## Biaxial strain in the (111) plane and the density of AlRu (CsCl type): locating a target value

We want the density of AlRu (CsCl type) to be 8.10 g/cm³, within 0.01 g/cm³. The question is which biaxial strain in the (111) plane gives this. Calculations with r2SCAN in the unnamed plane-wave code answer it. Only the following settings can be computed: -2.25, -1.5, -0.75 and 0 %.

At 0 %, the first calculation gives 8.02 g/cm³. We have a value that is too low. It is known that stretching a crystal usually lowers its density. This points to -0.75 % as the next setting. That run gives 8.10 g/cm³. This meets the target of 8.10 g/cm³ within the tolerance. The search took two runs.